# Search over volume per atom for a target pressure in Ta (Pm-3m)

Goal: a pressure of −8.9 GPa (within 0.6 GPa) for Ta (Pm-3m), reached by changing the volume per atom. Calculations were done with RPBE in the unnamed code. The possible settings were 21.029, 21.87, 22.711 and 23.552 Å³, and runs were restricted to these.

The first run, at 21.029 Å³, gave 0.0 GPa. Because a smaller volume means a higher pressure and the last result was too high, the next setting followed directly: 22.711 Å³. Its run gave −9.0 GPa. The value was within the tolerance, so we stopped after two runs.